We determine the biaxial strain in the (001) plane for which the density of HfO2 (P4_2/nmc) comes to 10.53 g/cm³, within 0.03 g/cm³, by a sequence of calculations with CHGNet 0.3.0 in the chgnet package. At settings other than -2, -1, 0, +1 and +2 %, no runs could be done.

The calculation at 0 % serves as a starting point and gives 10.28 g/cm³. It is known that stretching a crystal usually lowers its density. With the current value too low, the search therefore moves to -1 %, where the result is 10.40 g/cm³.

Drawing a straight line through the two most recent results gives an estimate of about -2.1 %. At the nearest available setting, -2 %, the value is 10.55 g/cm³. Since this value satisfies the tolerance, the search terminates after three runs.

The following table records each run in the sequence in which it was made.

| strain (%) | density (g/cm³) |
|---|---|
| 0 | 10.28 |
| -1 | 10.40 |
| -2 | 10.55 |